# Share of Zn replaced by Mg and the density of ZnS (zinc blende)

Target: a density of 3.0 g/cm³ ± 0.1 g/cm³ for ZnS (zinc blende). Setting varied: share of Zn replaced by Mg. Method: PET-OMat-S in UPET 0.3.1. Runs are available only at 0, 25, 50, 75 and 100 %.

The search starts at 100 %, where the value is 2.0 g/cm³.

The starting run, at the edge of the range, returned a value below the target. This leaves settings on a single side. The run with 50 % follows and yields 3.0 g/cm³. This meets the target of 3.0 g/cm³ within the allowed deviation. No further runs are needed.